Target mean nearest-neighbour distance for LuVO4 (I4_1/amd): search over biaxial strain in the (001) plane

Calculations with r2SCAN+rVV10 in the unnamed plane-wave code are used to determine the biaxial strain in the (001) plane at which the mean nearest-neighbour distance of LuVO4 (I4_1/amd) equals 1.7921 Å, within 0.0008 Å. Runs can be performed at 0, +0.8, +1.6 and +2.4 %, and at no other setting.

A first calculation at +1.6 % gives 1.8028 Å. It is known that stretching a crystal usually moves its atoms apart. As the value was too high, the search moved to 0 %, and the result was 1.7920 Å. This meets the target within the tolerance. In total, two runs were needed.